## Which of the point defects in crystals that contain phosphorus has the required change in volume per atom

We searched 8 point defects in crystals that contain phosphorus for a change in volume per atom of 2.5 % (tolerance 0.1 %), calculating one candidate after another with PBEsol+D3 in GPAW 26.7.0. For each candidate, the distance to the site's neighbours from earlier calculations is as follows:

| candidate | crystal structure | defect | mean distance to neighbours (Å) |
|---|---|---|---|
| AlGa2InP4 | Cm | 12.5% Ge | 2.406 |
| Al2Ga2Sb2AsP | Pm | 25% Si | 2.522 |
| Al2AsP | R3m | 14.3% Ge, −1.2% biaxial strain in the (0001) plane | 2.426 |
| GaB2P3 | Cmc2_1 | 25% Si | 2.226 |
| Ga2In4As3P3 | P3m1 | 16.7% Se | 2.556 |
| Al2BAsP2 | I-4m2 | Si-doped, cell of 30 atoms | 2.356 |
| LiHgP | R3m | In-doped, +3% biaxial strain in the (111) plane, cell of 24 atoms | 2.637 |
| AlGa3P4 | P-43m | 16.7% Hg | 2.465 |

The choice is guided by earlier results for point defects in crystals that contain phosphorus: in these, a larger distance to the site's neighbours usually comes with a smaller change in volume per atom.

First up is In-doped LiHgP: its change in volume per atom comes out at 0.5 %.

That is too low, so next is a crystal with a smaller distance to the site's neighbours: Ga2In4As3P3 with 16.7% Se, at 2.556 Å. It gives 2.2 %.

From the last two runs, a linear estimate points to a distance to the site's neighbours of about 2.542 Å. Al2Ga2Sb2AsP with 25% Si, with 2.522 Å, is closest among the rest and yields -0.8 %.

For Al2Ga2Sb2AsP with 25% Si the value went the wrong way despite the rule of thumb, which shows that the distance to the site's neighbours does not decide everything. We carried on. Since the value falls short, we chose Si-doped Al2BAsP2, with a smaller distance to the site's neighbours of 2.356 Å, and obtained 2.5 %.

So this is the one, and the search is complete after four runs.